**Locating a desired value of band gap among crystals of three elements**

Which of 9 crystals of three elements comes to a band gap of 0.6 eV, within 0.1 eV, was determined through successive HSE06 calculations in VASP 6.6.1, one candidate per run. Before the calculations, the structures were relaxed with rev-vdW-DF2.

For all candidates, the mean atomic mass is known beforehand, as shown below.

| candidate | structure | mean atomic mass (u) |
|---|---|---|
| Ge4TeSe3 | P4mm | 81.88 |
| Ge2SeS | P2_1/m | 64.07 |
| Hf5Te4Se6 | P3m1 | 125.11 |
| In2Pb2Se5 | P-3m1 | 115.43 |
| CrPtTe4 | P2/m | 126.25 |
| CdPSe3 | R-3 | 76.06 |
| GeSnS2 | P1 | 63.86 |
| GaSBr | Pmmn | 60.56 |
| Al3B5P8 | Pmm2 | 23.92 |

Earlier results for crystals of three elements show that those with a higher mean atomic mass mostly have a smaller band gap, and this trend guided the choice.

The search begins with GaSBr, which gives 2.4 eV.

Since the value exceeds the target, the next candidate is CrPtTe4, whose mean atomic mass is higher at 126.25 u. Its result is 0.0 eV.

Drawing a straight line through the last two points suggests a mean atomic mass of roughly 109.83 u, and In2Pb2Se5, at 115.43 u, is the closest candidate left. Its value is 0.6 eV.

Its result meets the target of 0.6 eV within the tolerance, which identifies it as the crystal sought.